# Finding the pressure that gives TaNbSiC (R3m) a chosen mean nearest-neighbour distance

Using GPAW 26.7.0 with PBEsol, we search for the pressure at which TaNbSiC (R3m) reaches a mean nearest-neighbour distance of 2.2928 Å, within 0.0010 Å. Calculations are available only at the following settings: 0, 2.5, 5 and 10 GPa.

The first run, at 10 GPa, gives 2.2802 Å. The value so far is too low. Since pressure usually brings the atoms closer together, the next setting should lie on the side this indicates, so we try 5 GPa. It gives 2.2935 Å. That is close enough to 2.2928 Å, and the search stops after two runs. Interpolated between the runs, the value would equal 2.2928 Å at about 5.26 GPa.